Finding a crystal with a chosen bulk modulus among crystals that contain gallium

Among 10 crystals that contain gallium, I looked for one with a bulk modulus of 205.75 GPa, within 5.00 GPa. I calculated the bulk modulus with SevenNet-l3i5+D3(BJ) in SevenNet 0.13.0, one candidate at a time. Each candidate's volume per atom is known from earlier calculations and is given in the following table.

```
candidate       structure  volume per atom (Å³)
GaInCu2O4           P-6m2                  12.5
Al2GaInN4           P-42m                  11.8
ScGaInN3               Pm                  13.8
AlGa2InSbAs3           Cm                  25.9
Al2GaIn3Se4S2          Cm                  26.0
Sr3TaGa3Si2O14       P321                  13.3
AlGaAg2S4            Aem2                  21.4
Ga6SeS5                Cm                  22.1
Ga2InN3            P6_3mc                  12.9
Sc4GaN5              R-3m                  10.9
```

In my earlier results for crystals that contain gallium, those with a larger volume per atom mostly have a lower bulk modulus. I used this to guide the choice, but only within crystals that contain gallium.

The search began with Ga2InN3, which gave a bulk modulus of 155.44 GPa. To bring the value up, I turned to a crystal with a smaller volume per atom. That was Sc4GaN5, at 10.9 Å³, which gave 208.45 GPa. The value is close enough to 205.75 GPa, so this crystal is the one I wanted, found after two runs.